Minimum direct gap of ScTaO4 (P2/c) as a function of biaxial strain in the (100) plane

This record follows a search for the biaxial strain in the (100) plane that brings the minimum direct gap of ScTaO4 (P2/c) to 4.16 eV, within 0.01 eV. All runs used vdW-DF-cx in VASP 6.6.1. Before these calculations, all structures had been relaxed with PBEsol. Keep in mind that runs exist for -0.8, 0, +0.8 and +1.6 % only.

The search begins with a run at 0 %. The result is 4.12 eV. Too low. Since one point says nothing about the direction, we make a second run at +0.8 %, which gives 4.08 eV. A linear estimate from the last two runs puts the target near -0.80 %. We use the closest available setting, -0.8 %, and get 4.16 eV. That is close enough to the target of 4.16 eV, and the search ends after three runs.

The runs described so far are summarised below, in the order in which they were made.

```
strain (%)  minimum direct gap (eV)
0                              4.12
0.8                            4.08
-0.8                           4.16
```